The aim is to find the biaxial strain in the (001) plane at which TiAl3 (I4/mmm) reaches a c-axis product of resistivity and mean free path of 14.6 ×10⁻¹⁶ Ω m², to within 0.1 ×10⁻¹⁶ Ω m². We use PBEsol calculations, run in VASP 6.6.1. The settings we can compute are limited to -0.75, 0, +0.75 and +1.5 %.

Our first run is at -0.75 % and gives 15.1 ×10⁻¹⁶ Ω m². A first run at the outermost setting gave a value that was too high. The only way to go from there is toward the other end, so we tried 0 % next and got 14.9 ×10⁻¹⁶ Ω m².

The last step helped but did not go far enough, so we move on to +0.75 %. The result there is 14.8 ×10⁻¹⁶ Ω m². The direction was right, the distance too short. A run further along at +1.5 % gives 14.6 ×10⁻¹⁶ Ω m². This is close enough to the target of 14.6 ×10⁻¹⁶ Ω m², and the search ends after four runs.